The task is to tune the biaxial strain in the (100) plane for BaCa2PbO (P4/mmm) until its volume per atom is 27.56 Å³, give or take 0.02 Å³. Each run is a SevenNet-0 calculation in SevenNet. The setting is limited to a fixed set. It can take -0.5, 0, +0.5 and +1 %, and nothing in between.

The first run is at 0 %. It gives 27.69 Å³. The current result is too high. We know that stretching a crystal usually gives it more volume. So we move to -0.5 %. The result there is 27.57 Å³. The tolerance is met, and no further run is needed.